Let's find which of 10 crystals of space group P3m1 reaches a maximum atomic spin moment of 3.87 μB, within 0.20 μB. The maximum atomic spin moment of each candidate comes from LDA in CP2K, one at a time. Just so it's clear, the relaxation of the structures was done earlier, with PBEsol.

The table below lists the density of states near the Fermi level for every candidate, taken from earlier calculations.

```
candidate  DOS within 0.2 eV of the Fermi level (states/eV per atom)
CoCu2Ag                                                          1.3
MnFeCo                                                           1.4
CrFeAsP                                                          1.3
MnHgTeSe                                                         0.1
MnSiSb2                                                          0.5
ZrCrCN                                                           0.9
TiAlN2                                                           0.6
MnCoNi                                                           1.7
MnNiSbI                                                          0.6
MnCrAsP                                                          0.8
```

The choice is guided by earlier results for crystals of space group P3m1, in which a higher density of states near the Fermi level mostly came with a smaller maximum atomic spin moment.

We start with MnFeCo, and its maximum atomic spin moment comes out at 0.00 μB. The value is below the target, so we move to MnSiSb2, with its lower density of states near the Fermi level of 0.5 states/eV per atom. It gives 3.99 μB. This is close enough to the target of 3.87 μB, so the search can stop with this crystal.